**Adjusting share of Ge replaced by Si in MgGeN2 (Pna2_1) until the lattice parameter a matches the target**

Question for this entry: at which share of Ge replaced by Si does the lattice parameter a of MgGeN2 (Pna2_1) come to 5.4496 Å (within 0.0100 Å)? I answer it with PET-MAD-S 1.6 runs in UPET. Runs are possible at 0, 25, 50, 75 and 100 % and at no other setting.

Run 1 at 75 %: 5.3321 Å. Too low. With a single point I cannot tell the direction, so I tried 50 % as well and got 5.3919 Å. A straight line through the last two runs reaches the target at about 26 %. The nearest setting available is 25 %, which gives 5.4456 Å. That matches 5.4496 Å within tolerance. Done.